Among 10 crystals of space group I4/mmm, one with a volume per atom of 36.31 Å³, within 0.80 Å³, is sought. The volume per atom is calculated for one candidate at a time at the PBE level with VASP.

The mean atomic mass of each candidate, known beforehand, is listed below.

```
candidate	mean atomic mass (u)
Mg3Te2O	57.35
Si2Bi2Te	120.35
Lu2SiF2	83.20
Cd4Se	105.72
Zr3F2	62.33
KFe2S2	42.98
AlAs3	62.94
CaBi2	152.68
Cs3Cu	115.57
W2MoC4	73.10
```

In previous results for crystals of space group I4/mmm, the mean atomic mass and the volume per atom tend to rise together, so a higher mean atomic mass is taken to indicate a larger volume per atom when candidates are selected.

The first candidate, Mg3Te2O, yields a volume per atom of 26.62 Å³. The value falls short of the target, so a candidate with a higher mean atomic mass is chosen. For Lu2SiF2 (83.20 u), 17.27 Å³ is obtained. This result for Lu2SiF2 runs counter to the rule of thumb, so the mean atomic mass cannot be the sole determining factor. The search continues with the remaining candidates. As the result is too low, Si2Bi2Te is calculated next, its mean atomic mass of 120.35 u being higher. It yields 29.97 Å³. A higher mean atomic mass is sought next because the value is too low, and CaBi2, with a mean atomic mass of 152.68 u, gives 36.65 Å³. This result is within the tolerance, so this crystal was identified as the one sought.